Finding the pressure that gives SnS2 (CdI2 type) a target change in volume per atom

Using LDA in SIESTA 5.4.2, we looked for the pressure at which the change in volume per atom of SnS2 (CdI2 type) equals −6.158 % to within 0.300 %. The settings open to us are 1.5, 3, 4.5 and 6 GPa, and no runs are possible in between.

Starting from 1.5 GPa, the result is −3.636 %. The first run used the setting at the very end of the range, and its result came out too high. That leaves only the settings on one side of it, so the next run used 4.5 GPa, which gave −8.216 %.

A straight line through the last two runs reaches the target at about 3.2 GPa. The nearest available setting is 3 GPa, and it gives −6.201 %. This lies within the tolerance of the target, so the search ends here, after three runs.

The runs discussed so far are summarised below, from first to last.

```
pressure (GPa)	change in volume (%)
1.5	-3.636
4.5	-8.216
3	-6.201
```